For CdCu2SiTe4 (Aem2), the task is to locate the share of Te replaced by Se that gives a mean nearest-neighbour distance of 2.57 Å, with a tolerance of 0.01 Å. The runs are done with r2SCAN in the unnamed plane-wave code. Runs exist for 0, 12.5, 62.5, 87.5 and 100 % and for no other settings, so the question has to be answered on this grid.

A first calculation at 62.5 % yields 2.44 Å. That is too low, and a single run does not show which way to move, so a second run follows at 12.5 %. It gives 2.53 Å.

That step was not large enough, although the direction was correct. At 0 %, further along, the result is 2.57 Å. This agrees with the target within the tolerance, which concludes the search.